Among 11 crystals that contain silicon, we want the one that reaches a minimum direct gap of 6.0 eV, within 0.1 eV. We compute the minimum direct gap with LDA in VASP, one crystal after another. Here is the mean atomic mass for all the candidates, known before we begin:

```
candidate	structure	mean atomic mass (u)
Si2GeN4	R3m	26
SiO2	P3_221	20
ZnSiN2	P3m1	30
Si3Ge	Imm2	39
ZrSi3O8	P2/m	25
Mg2SiGeN4	Pc	26
Zr5SiN8	I-4	43
ZrSi5N8	I-4	25
MgSiN2	R3m	20
Si11Ge	Pmm2	32
Si2GeN4	I-42d	26
```

Here the mean atomic mass helps us. For crystals that contain silicon, earlier results show that a higher mean atomic mass mostly means a smaller minimum direct gap, so we pick candidates accordingly.

The first candidate is ZrSi3O8, which gives 1.2 eV.

Too low. We move to a lower mean atomic mass and take SiO2, whose mean atomic mass is 20 u. It gives 6.1 eV.

This crystal meets 6.0 eV, and we need to look no further.